## Adjusting the volume per atom of HfTi7N8 (P2/m) by varying the biaxial strain in the (100) plane

This section shows how the biaxial strain in the (100) plane needed for a volume per atom of 9.610 Å³ in HfTi7N8 (P2/m) can be found by calculation. We accept a deviation of 0.010 Å³ and use r2SCAN in VASP 6.6.1. The available settings are limited to -1.5, -1, -0.5 and 0 %, and the answer must be sought among these.

A first calculation is made at 0 %. The result is 9.813 Å³. Our result is too high, and we use what is known to decide the next step. As stretching a crystal usually gives it more volume, the appropriate setting is -1 %. With it we obtain 9.678 Å³. The last two runs define a straight line, which crosses the target at approximately -1.50 %. At the nearest available setting, -1.5 %, we obtain 9.611 Å³. The value agrees with the target of 9.610 Å³ within the tolerance, which concludes the search after three runs.